The refractive index at 193 nm of TeO2 (P4_12_12) as a function of the biaxial strain in the (001) plane

At which biaxial strain in the (001) plane does the refractive index at 193 nm of TeO2 (P4_12_12) come to 1.792, within 0.006? This question is answered here with SCAN+rVV10 calculations in VASP. Only the settings 0, +1, +2 and +3 % were available for the runs.

The search begins at +1 %, where the result is 1.860. Because the value is too high and the direction is not yet known, the next run was made at 0 %, and it gives 1.930. The last two runs give a straight line that meets the target at roughly +2.0 %, and the run at the closest available setting, +2 %, gives 1.808. Because the last step was in the right direction but too small, +3 % was tried next, further along, and it gives 1.794. This meets the target of 1.792 within the tolerance, which brought the search to an end.